The question here is at which biaxial strain in the (100) plane the mean nearest-neighbour distance of MnSn2 (I4/mcm) reaches 2.685 Å, within 0.002 Å. Calculations with PBEsol in VASP answer it. One thing to be aware of is that the setting cannot be varied freely. Runs are possible at -2.25, -1.5, -0.75 and 0 % and at no other values.

A first run at 0 % gives 2.732 Å.
The current result is too high, and stretching a crystal usually moves its atoms apart. Putting those two together, the next setting to try was −1.5 %. It gave 2.701 Å.
If the value changed linearly, the target would be reached near −2.27 %. So the next run is at −2.25 %, the nearest setting available, giving 2.685 Å.
Since this is within the tolerance, the search is finished, with three runs in total.